Adjusting number of layers to reach a target ionisation energy for MoS2 (P6_3/mmc)

Which number of layers gives MoS2 (P6_3/mmc) an ionisation energy of 5.25 eV, within 0.04 eV? Each run is a TPSS calculation in VASP. Before the calculations, each structure was relaxed using PBE+D3(BJ). Only the settings 1, 2, 3 and 5 layers are open for runs.

Starting at 1 layer, the result is 5.97 eV. First run at an extreme setting: the value is too high. All remaining settings lie on one side of it. Next is 2 layers, with a result of 5.45 eV. The last step moved toward the target but fell short, so 3 layers is next. It gives 5.35 eV. Not far enough yet. 5 layers, further on, yields 5.26 eV. That is near enough to 5.25 eV, so the search ends after four runs.